This section identifies which of 11 crystals that contain fluorine reaches a refractive index of 1.90 to within 0.02. Each candidate is calculated in turn with PBEsol in Quantum ESPRESSO 7.5. The following table lists the band gap of the candidates, taken from earlier calculations.

| candidate | structure | band gap (eV) |
|---|---|---|
| CaIF | P4/nmm | 4.053 |
| ScNbF8 | Amm2 | 4.231 |
| Ba3CdF8 | Pm-3m | 4.559 |
| NaAuF4 | I4/mcm | 2.120 |
| AgBiF4 | Pmn2_1 | 2.071 |
| CsBrF6 | R-3 | 4.027 |
| BaYSe2F | P4/mmm | 1.435 |
| CsAlF4 | P4/mmm | 7.063 |
| Cs2NaInF6 | Fm-3m | 5.569 |
| BaIF | P4/nmm | 3.759 |
| LiF | rock salt | 9.140 |

Earlier results for crystals that contain fluorine show that those with a larger band gap mostly have a lower refractive index. This guides the choice of candidates.

LiF is calculated first and gives a refractive index of 1.44. Being below the target, the result calls for a smaller band gap. The next candidate, Ba3CdF8 at 4.559 eV, gives 1.59. To raise the result, we select NaAuF4, with a smaller band gap of 2.120 eV. Its value is 1.60. This is below the target, so a crystal with a smaller band gap is next: BaYSe2F, with 1.435 eV. It gives 2.42. A straight line through the last two results puts the target at a band gap of about 1.869 eV. Of the remaining candidates, AgBiF4 comes nearest (2.071 eV), and it gives 1.90. With a result matching 1.90, this crystal is the one sought, identified after five runs.